This search goes through 9 crystals that contain mercury, calculating one band gap at a time with PBEsol in the unnamed code, until one comes within 0.06 eV of 1.42 eV. Earlier calculations give the shortest interatomic distance for every candidate, as shown in the following table.

```
candidate                  shortest distance (Å)
HgI2 (2H-MoS2 type)                         3.01
HgF2 (fluorite)                             2.40
HgS (rock salt)                             2.73
TiHgO3 (R-3c)                               1.97
HgS (P3_221)                                2.39
RbHgF3 (cubic perovskite)                   2.27
HgO (P3_121)                                2.03
HgSe (zinc blende)                          2.66
Hg4Pt (Im-3m)                               2.70
```

We can narrow the search with a trend seen in earlier results for crystals that contain mercury: those with a larger shortest interatomic distance mostly have a smaller band gap.

We begin with HgS (rock salt). Its band gap comes out as 0.00 eV. The value falls short of the target, so we go to a smaller shortest interatomic distance. For TiHgO3 (shortest interatomic distance 1.97 Å), the result is 1.46 eV. That is close enough to 1.42 eV, and the search among the crystals is complete.